The search looks among 10 crystals that contain beryllium for one with a band gap of 4.72 eV, within 0.07 eV. Candidates are calculated one by one with LDA in GPAW 26.7.0 with local orbitals. Geometries were taken from a prior relaxation with r2SCAN+D3(BJ). The mean atomic mass is already known for each candidate:

| candidate | structure | mean atomic mass (u) |
|---|---|---|
| BeS | P-3m1 | 20.5 |
| Be2IBr3 | Cm | 64.1 |
| Be2BrCl3 | Cm | 34.0 |
| Be4IBr6Cl | Pm | 56.5 |
| BeSe | P-3m1 | 44.0 |
| Be2Br3Cl | Cm | 48.9 |
| BeCl2 | Ibam | 26.6 |
| BeTe | P-3m1 | 68.3 |
| BeBr2 | Ibam | 56.3 |
| BeBrCl | Ima2 | 41.5 |

Earlier data on crystals that contain beryllium show that the band gap is mostly smaller where the mean atomic mass is higher. This holds for crystals that contain beryllium and directs the search.

First, BeBrCl is calculated: 5.52 eV. The result exceeds the target. BeBr2, whose mean atomic mass is higher at 56.3 u, follows and gives 4.95 eV. A straight line through the last two points suggests a mean atomic mass of about 62.3 u, so Be2IBr3, with 64.1 u, is next. It gives 4.70 eV. This crystal meets the target of 4.72 eV, so the search stops here.